**Finding a crystal with a chosen Young's modulus among crystals with the half-Heusler structure**

To find which of 13 crystals with the half-Heusler structure has a Young's modulus of 80.35 GPa within 4.00 GPa, I calculated the Young's modulus for one candidate at a time with PET-OMAD-S in UPET. Here are the mean nearest-neighbour distances of the candidates, taken from calculations done before:

```
candidate	mean nearest-neighbour distance (Å)
VFeSb	2.48
RbKTe	3.58
LiHgP	2.62
LuZnSn	2.80
YAuPb	2.92
LuAuSn	2.85
VRuSi	2.45
HfAlAu	2.69
NiSiGe	2.39
TiInAu	2.71
LiZnSb	2.73
AlInPt	2.67
LiCuS	2.37
```

What helps in picking candidates is that, for crystals with the half-Heusler structure, earlier results mostly pair a larger mean nearest-neighbour distance with a lower Young's modulus.

I started with LuZnSn, which gives 43.20 GPa. Too low. A smaller mean nearest-neighbour distance should help, so VFeSb is next, with a mean nearest-neighbour distance of 2.48 Å, and it gives 120.24 GPa. Drawing a straight line through the last two points, the target sits near a mean nearest-neighbour distance of 2.65 Å. The closest remaining crystal is AlInPt, at 2.67 Å, which gives 76.77 GPa. So this crystal is the one, found after three runs.